**Dependence of the c-axis lattice thermal conductivity at 300 K of BP (zinc blende) on strain along [111] under uniaxial stress**

At which strain along [111] under uniaxial stress does the c-axis lattice thermal conductivity at 300 K of BP (zinc blende) come to 485.0 W/(m K), within a tolerance of 4.0 W/(m K)? This is established through calculations with PBEsol using GPAW. For this purpose, computations are limited to the values -1, -0.5, +0.5 and +1 %.

The search begins at −1 %, where the result is 548.7 W/(m K).

Because the initial run employed an extreme setting and its result exceeded the target, the search can continue in one direction only. The setting +0.5 % is taken next and yields 486.7 W/(m K). The target is thereby reached within the tolerance, and the search closes after two runs.